Using PBEsol in GPAW, I searched 11 point defects in crystals that contain silicon for a maximum gap near the Fermi level of 4.23 eV, within 0.20 eV, one calculation at a time.

Earlier calculations already give the distance to the site's neighbours of each candidate, and I have collected them in the table below.

| candidate | crystal structure | defect | mean distance to neighbours (Å) |
|---|---|---|---|
| SiC | P6_3mc | Al-doped, cell of 48 atoms | 1.98 |
| MgSiAs2 | I-42d | Sn-doped, cell of 32 atoms | 2.59 |
| Mg2SiSnN4 | I-4 | 25% In, +3% biaxial strain in the (001) plane | 2.25 |
| TiSiC2 | P6_3mc | In-doped, cell of 32 atoms | 2.16 |
| SiS2 | P2_1/c | Ge-doped, cell of 36 atoms | 2.24 |
| SiGe3O8 | C2/m | Bi-doped, cell of 36 atoms | 2.13 |
| Si4Ge5Sn | Cm | Al-doped, cell of 30 atoms | 2.46 |
| ZnSiH2O4 | Pm | Sb-doped, cell of 32 atoms | 2.13 |
| SiGe2 | Imma | Al-doped, cell of 30 atoms | 2.45 |
| Si3Ge3N8 | P-6 | 12.5% O | 1.94 |
| SiO2 | P4_32_12 | 25% B | 1.46 |

Among point defects in crystals that contain silicon, earlier results suggest that a larger distance to the site's neighbours mostly goes with a smaller maximum gap near the Fermi level. That gave me a way to choose.

First up is Al-doped SiGe2, with a maximum gap near the Fermi level of 0.26 eV. That is too low, so next comes a crystal with a smaller distance to the site's neighbours: SiO2 with 25% B, with 1.46 Å. It gives 5.48 eV. The value is too high, so the next candidate has a larger distance to the site's neighbours: Si3Ge3N8 with 12.5% O, at 1.94 Å, giving 2.16 eV. After three runs, the search ends without a match. Going by the results so far and the rule I used to steer the search, the crystal I was after should have a distance to the site's neighbours between 1.46 Å and 1.94 Å. Yet none of the candidates I had not tried falls in that range. The closest I came was SiO2 with 25% B, at 5.48 eV.